At which pressure does the lattice parameter a of InNi2 (P6_3/mmc) reach 4.315 Å, within 0.003 Å? Calculations with PET-OMat-S in UPET are used to answer this. Calculations are available at 0, 1.5, 3, 4.5 and 6 GPa and at no other settings.

Starting at 6 GPa gives a value of 4.263 Å. It is known that pressure usually shortens the lattice parameters. Given a value that is too low, the search turns to 3 GPa, where the result is 4.289 Å.

Fitting a straight line to the last two runs gives an estimate of about 0.0 GPa for the target. With 0 GPa as the nearest available setting, the result is 4.317 Å. That is close enough to the target of 4.315 Å, so no further run is needed.